# Search for the share of Si replaced by Hf that gives Si3SnO8 (Immm) a target lattice parameter c

At which share of Si replaced by Hf does Si3SnO8 (Immm) have a lattice parameter c of 6.605 Å? A deviation of up to 0.030 Å is accepted. The search uses PBE calculations run in the unnamed plane-wave code. The set of accessible settings is limited to 0, 33.3, 66.7 and 100 %.

The first setting is 0 %. It yields 6.330 Å.

The first run used a setting at one end of the range. Its result was too low. Only settings on one side now remain. The next run uses 33.3 %. It gives 6.430 Å.

A straight line through the last two runs reaches the target at about 92 %. The nearest available setting is 100 %. It gives 6.870 Å.

A linear estimate from the last two runs gives about 60 %. The closest setting available is 66.7 %. The run there gives 6.622 Å.

The tolerance is met. The search concludes with four runs in total.